### Finding the strain along the line at right angles to a shortest lattice vector under uniaxial stress that gives CdCl2 (single layer) a chosen minimum direct gap

The aim here is a minimum direct gap of 3.858 eV for CdCl2 (single layer), to within 0.004 eV, by adjusting the strain along the line at right angles to a shortest lattice vector under uniaxial stress. Each trial is a calculation with PBE in VASP. It helps to keep in mind that the calculations cover just 0, +1, +2 and +3 %, and nothing beyond these settings.

The first run, at 0 %, gives 3.886 eV.

The first run already used a setting at one end of the available range, and its result came out too high. That leaves only settings on one side to try, so the next run uses +2 %. It gives 3.830 eV.

Drawing a straight line through the two most recent results points to about +1.0 %. We take the closest setting, +1 %, and get 3.859 eV.

The value now falls within the accepted range around the target, so the search is complete after three runs.